**Adjusting the biaxial strain in the (001) plane until Ta2NbMo2C5 (I4/mmm) has the required mean nearest-neighbour distance**

I looked for the biaxial strain in the (001) plane at which the mean nearest-neighbour distance of Ta2NbMo2C5 (I4/mmm) hits 2.163 Å (tolerance 0.004 Å), using PET-OMat-S in UPET. Runs are only available at -3, -2, -1 and 0 %.

The first run, at 0 %, gives 2.201 Å. The value is too high, and since stretching a crystal usually moves its atoms apart, the next run uses -1 %. It gives 2.191 Å. A linear estimate from the last two runs points to about -3.8 %, so I ran the nearest setting, -3 %: 2.154 Å. -3 % and -1 % bracket the target, so -2 % is next. It gives 2.175 Å. So the search ends without a match. Between neighbouring settings -3 % and -2 % the result passes 2.163 Å, but neither is close enough. Best is -3 %, giving 2.154 Å. Interpolating linearly, 2.163 Å would be reached at about -2.6 %.

All runs, in the order they were made:

\begin{tabular}{lr}
\hline
strain (\%) & mean nearest-neighbour distance (Å) \\
\hline
0 & 2.201 \\
-1 & 2.191 \\
-3 & 2.154 \\
-2 & 2.175 \\
\hline
\end{tabular}